Among 12 films with (100) faces, a crystal with an ionisation energy of 7.446 eV (tolerance 0.100 eV) is sought. Candidates are calculated one after the other with PBE using GPAW. The crystal structures were relaxed beforehand with LDA.

Earlier calculations have given the band gap for every candidate. These values are collected below.

```
candidate         crystal structure                    film  band gap (eV)
CO2(100)                   P4_12_12                   4.0 Å          4.607
AlGaO3(100)                    C2/m                  17.3 Å          3.426
Bi2TeO2(100)                 I4/mmm                   3.9 Å          0.883
ZrTiO4(100)                   I-4m2                   7.7 Å          3.087
GaTlSe2(100)                 I4/mcm                   7.8 Å          0.836
ScIn3Te2S2(100)                   –   8 Å, S at the surface          0.910
Cd2SeS(100)                  Pmn2_1                   8.3 Å          1.800
Ga2O3(100)                     C2/m                  17.7 Å          2.488
TiSnO4(100)                   I-4m2                   3.8 Å          2.974
ScIn3Te2Se2(100)                  –  8 Å, Se at the surface          0.858
SiSn(100)                      Pmma        16.6 Å, H-capped          0.634
ScIn3Te4(100)                     –  8 Å, Te at the surface          0.636
```

For films with (100) faces, a higher ionisation energy has mostly been found together with a larger band gap in earlier results, and candidates are chosen on this basis.

Starting with ScIn3Te2Se2(100), the result is 5.407 eV.

The value falls short of the target. Next, AlGaO3(100) is chosen for its larger band gap (3.426 eV), and 6.729 eV is obtained.

Since the result is too low, a larger band gap is required. The candidate CO2(100) (4.607 eV) gives 7.418 eV.

The crystal looked for is thus identified, its result matching the target of 7.446 eV.